The question is at which share of F replaced by H the volume per atom of NaF (rock salt) reaches 12.57 Å³, within 0.07 Å³. I answered it with calculations using r2SCAN+D3(BJ) in GPAW. The available runs are at 0, 25, 50, 75 and 100 %, and computing at any other setting was not possible.

I began at 25 % and got 12.25 Å³.

To see which way to go from a value that is too low, a second run at 50 % is needed. It gives 12.54 Å³. That is within tolerance of the target, so the search stops here.